# Finding the biaxial strain in the (0001) plane that gives GaBP2 (P3m1) a chosen band gap

The biaxial strain in the (0001) plane is adjusted until the band gap of GaBP2 (P3m1) lies within 0.02 eV of 0.73 eV. Each run uses r2SCAN as implemented in VASP 6.6.1. The crystal structures had been relaxed with PBEsol before these calculations. Runs could be carried out at -2, -1, 0, +1 and +2 % and at no other setting.

The first run, at 0 %, gives 0.52 eV.

The first value falls below the target. A second run at −2 % is needed to find the direction, and it gives 0.26 eV.

Drawing a straight line through the last two points places the target near +1.6 %. At +2 %, the nearest setting, the result is 0.73 eV.

This value is within the tolerance. The search ends after three runs.